The extinction coefficient at 193 nm of 11 crystals that contain tin is calculated one by one with HSE06 in VASP until one comes within 0.07 of 0.98.

Earlier calculations provide the band gap for every candidate, as listed in the table.

```json
[
  {"candidate": "Sr2ZrSnO6", "structure": "P4/mmm", "band gap (eV)": 4.360},
  {"candidate": "TiSnO3", "structure": "P4mm", "band gap (eV)": 2.234},
  {"candidate": "MgSn2SeS2", "structure": "I4/mmm", "band gap (eV)": 0.839},
  {"candidate": "ZnSnP2", "structure": "I-42d", "band gap (eV)": 1.713},
  {"candidate": "Si5SnN8", "structure": "Pm", "band gap (eV)": 4.646},
  {"candidate": "GeSnO4", "structure": "I-4", "band gap (eV)": 4.712},
  {"candidate": "SrSnO3", "structure": "Imma", "band gap (eV)": 3.494},
  {"candidate": "Ti2SnPbO6", "structure": "I4mm", "band gap (eV)": 2.397},
  {"candidate": "ZrGe2SnO6", "structure": "P4/mmm", "band gap (eV)": 2.521},
  {"candidate": "Mg4ZnSnO6", "structure": "P-3m1", "band gap (eV)": 0.847},
  {"candidate": "SiSn6O8", "structure": "F-43m", "band gap (eV)": 2.246}
]
```

Since earlier results for crystals that contain tin show that those with a larger band gap mostly have a lower extinction coefficient at 193 nm, the band gap of each candidate offered a guide to where its extinction coefficient at 193 nm would lie.

The search starts with Sr2ZrSnO6, which gives an extinction coefficient at 193 nm of 0.26. The result lies below the target. The next candidate therefore has a smaller band gap: SrSnO3, at 3.494 eV, which gives 0.24. Contrary to the rule of thumb, SrSnO3 lies further from the target, which shows that the band gap alone does not decide the result. The search goes on. With the value too low, a candidate with a smaller band gap follows. TiSnO3, whose band gap is 2.234 eV, gives 0.94. The crystal therefore meets the condition, and no further candidates need to be checked.